Search for the biaxial strain in its plane that sets the ionisation energy of BiSbTe3 (single layer)

The aim is to find the biaxial strain in its plane at which BiSbTe3 (single layer) has an ionisation energy of 5.275 eV, within 0.009 eV. The ionisation energy is calculated with PBE+rVV10L in VASP. All calculations start from structures relaxed with LDA. The available settings are limited to 0, +0.8, +1.6 and +3.2 %.

A first calculation at +0.8 % gives 5.158 eV.

This is too low, and one run does not show in which direction to go, so a second run is made at +3.2 %. It gives 5.270 eV. This meets the target of 5.275 eV within the tolerance, and no further runs are needed.